We want the lattice parameter a of YPtSb (half-Heusler) to come to 6.4716 Å, give or take 0.0040 Å, and we look for the share of Y replaced by Lu that does this. Each run is an LDA calculation in GPAW 26.7.0. Only 0, 25, 50, 75 and 100 % can be chosen as settings for a run.

At 50 %, the starting point, the result is 6.4305 Å. The value is below the target, but one run does not show the direction. So we try 25 %, which gives 6.4511 Å. The linear estimate from the two latest results is about 0 %. The closest setting to that is 0 %, which gives 6.4709 Å. With this, we are within the tolerance of the target, and no further runs are needed.